### Biaxial strain in the (001) plane required for a target band gap of La3Y3TaNbO14 (P1)

Calculations with PBEsol in VASP determine the biaxial strain in the (001) plane at which the band gap of La3Y3TaNbO14 (P1) comes to 3.19 eV, within 0.01 eV. The choice of setting is restricted to -1.6, -0.8, 0, +0.8 and +1.6 %.

The first run, at 0 %, gives 3.16 eV.

Since the result is too low and the direction is not yet known, a second run at +0.8 % follows, giving 3.20 eV.

The target 3.19 eV is met within the tolerance, which ends the search after two runs.

Exactly 3.19 eV lies at about +0.600 %, by interpolation between runs.